Here we have 12 crystals of space group Pm, and we look for one with a density of 8.80 g/cm³, within 0.30 g/cm³. The density is calculated for one candidate at a time with r2SCAN in the unnamed plane-wave code.

The table below lists the mean atomic mass of each candidate, which we already know.

```
candidate     mean atomic mass (u)
PdRu3Si2Ge2                   76.4
Ta2WCN2                       97.6
HfTi2SiO8                     35.9
HfTiW2Si4                     88.3
NiPdPt2Si4                    83.5
Ni3Pd3Sn2                     91.6
Al3Ga2InN6                    34.9
Cu4BiSb3S8                    67.8
Si7PbC8                       31.2
NiPt3Si4                      94.5
Al2GaInN4                     36.8
Cs4Sn4BrCl11                  73.8
```

Earlier results tell us something useful about crystals of space group Pm: when the mean atomic mass is higher, the density is mostly higher as well. This guides which candidate we pick.

1. We begin with NiPt3Si4, and the result is 10.98 g/cm³.
2. Too high. So we look for a lower mean atomic mass and choose Cs4Sn4BrCl11, at 73.8 u. Its result is 3.72 g/cm³.
3. Following a straight line through the two latest results, we want a mean atomic mass near 88.3 u. HfTiW2Si4, with 88.3 u, is the closest one left. It gives 9.79 g/cm³.
4. A straight line through the last two results puts the target at a mean atomic mass of about 85.9 u. Of the crystals left, NiPdPt2Si4 comes nearest, with 83.5 u, and it gives 9.73 g/cm³.
5. That is too high, so next we try a crystal with a lower mean atomic mass: PdRu3Si2Ge2, whose mean atomic mass is 76.4 u. It gives 8.84 g/cm³.

This crystal matches the target of 8.80 g/cm³, so we are done after five runs.